I ask which of 10 crystals that contain carbon has a minimum direct gap of 4.37 eV, within 0.30 eV, and calculate the minimum direct gap one candidate at a time with PBE0@PBE in GPAW. The structures used here had been relaxed beforehand with r2SCAN, a different method. Below, the candidates are listed with their mean atomic mass, which is already known.

| candidate | mean atomic mass (u) |
|---|---|
| SrC2 (I4/mmm) | 37.21 |
| CaC2 (I4/mmm) | 21.37 |
| CaCd2C3N6 (C2/m) | 32.08 |
| ZnCO3 (R-3c) | 25.08 |
| Ca4CCl4 (I4/mmm) | 34.90 |
| CaCN2 (R-3m) | 20.03 |
| CO2 (I-42d) | 14.67 |
| CaAs2C (R-3m) | 50.48 |
| BaMgC2O6 (R-3m) | 28.17 |
| CO2 (C222_1) | 14.67 |

For crystals that contain carbon, earlier results indicate that the minimum direct gap is mostly smaller where the mean atomic mass is higher. This guides my choice.

I start with ZnCO3, whose minimum direct gap comes out as 7.74 eV.

The result exceeds the target. I therefore choose SrC2, whose mean atomic mass is higher at 37.21 u, and obtain 4.51 eV.

This crystal is the one sought, as its value is close enough to 4.37 eV to meet the tolerance.